Using PBE in the unnamed code, we search for the share of Pd replaced by Ag at which the lattice parameter a of FePd (R-3m) equals 2.726 Å within 0.001 Å. The available settings are limited to 0, 6.25, 12.5 and 25 %.

The first run, at 0 %, gives 2.718 Å. Result of the first run: too low, at the end of the range of settings. The search therefore continues on the one remaining side, with 12.5 %, which gives 2.723 Å.

The last two runs, joined by a straight line, point to about 20.0 %. The nearest setting available is 25 %, which gives 2.726 Å. The target, 2.726 Å, is met within tolerance. Search complete.